### The substitution energy across rhenium-doped crystals and the search for a target value

Among 12 rhenium-doped crystals, we look for a substitution energy of 5.4 eV, allowing a tolerance of 0.2 eV. The substitution energy is computed with r2SCAN in the unnamed code, one candidate at a time.

As a starting point, the table below gives the distance to the site's neighbours of each candidate, taken from earlier calculations.

```
candidate  crystal structure                      defect  mean distance to neighbours (Å)
HfN                rock salt  Re-doped, cell of 32 atoms                            2.272
GeTe                     R3m  Re-doped, cell of 54 atoms                            2.782
WN                   WC type  Re-doped, cell of 36 atoms                            2.376
CdAs2                 I4_122  Re-doped, cell of 24 atoms                            2.458
WSiGe                   Pmmn  Re-doped, cell of 24 atoms                            2.676
Cu2ZnSnS4                I-4  Re-doped, cell of 32 atoms                            2.232
MnAl12                  Im-3  Re-doped, cell of 52 atoms                            2.692
Pd                       fcc  Re-doped, cell of 27 atoms                            2.711
NbN                NiAs type  Re-doped, cell of 36 atoms                            2.151
GaN                 wurtzite  Re-doped, cell of 36 atoms                            2.025
Ni                       fcc  Re-doped, cell of 27 atoms                            2.473
MoN                   P6_3mc  Re-doped, cell of 32 atoms                            2.164
```

Among rhenium-doped crystals, a larger distance to the site's neighbours has mostly gone together with a lower substitution energy in earlier results, and the choice of candidates is guided by this. The first candidate is Re-doped Pd, with a substitution energy of −0.1 eV. This is too low, so a crystal with a smaller distance to the site's neighbours comes next: Re-doped GaN, whose distance to the site's neighbours is 2.025 Å. It gives 5.3 eV. This crystal matches the target of 5.4 eV within the tolerance and is the one that was looked for.